Search for the share of Ge replaced by Si that brings the lattice parameter a of GeSnO4 (Cmmm) to 6.4950 Å, within 0.0090 Å. The values are calculated with MACE-MPA-0 in MACE 0.3.16. Only the following settings are available: 0, 25, 50, 75 and 100 %.

The first run is at 100 %. It gives 6.3586 Å. The first run used a setting at one end of the range. Its result was too low. Only settings on one side remain. The next run uses 50 % and gives 6.4431 Å. A straight line through the last two runs reaches the target at about 19 %. The nearest available setting is 25 %. It gives 6.4905 Å. That meets the tolerance, and the search stops after three runs.